Which share of As replaced by P gives the wanted lattice parameter c for Al5Sb2As3 (C2)

The lattice parameter c of Al5Sb2As3 (C2) should come to 9.09 Å, within 0.01 Å. I searched for the share of As replaced by P that does this, using MACE-MPA-0 in MACE. We can only run it at 0, 33.3, 66.7 and 100 %.

The first run, at 33.3 %, gave 9.22 Å.

The value was too high. With one point I didn't know the direction, so I tried 0 %. That gave 9.31 Å.

A straight line through the last two runs reaches the target at about 81 %. The nearest available setting is 66.7 %. It gave 9.14 Å.

Drawing a straight line through the last two points gives about 86 %. The closest I could run was 100 %, which gave 9.09 Å.

This lies within the tolerance of the target. The search took four runs.